**Finding the pressure that gives Zr2Al2O7 (C2/m) a chosen mean nearest-neighbour distance**

We want to find the pressure at which Zr2Al2O7 (C2/m) has a mean nearest-neighbour distance of 1.8070 Å, give or take 0.0008 Å. To do so, we run calculations with r2SCAN in VASP 6.6.1. Only the following settings can be computed: 0, 4, 8 and 12 GPa.

A first calculation at 0 GPa yields 1.8090 Å. It is known that pressure usually brings the atoms closer together. Because the result obtained so far is too high, the next run uses 8 GPa, and it yields 1.8013 Å. The target lies between the results at 0 GPa and 8 GPa, so the next run is at 4 GPa, between the two. It gives 1.8052 Å. The target of 1.8070 Å falls in the gap between two neighbouring settings, 0 GPa and 4 GPa. Both results stay outside the tolerance, so no setting qualifies. The best available is 4 GPa, giving 1.8052 Å, while a straight-line estimate between the two points to about 2.1 GPa.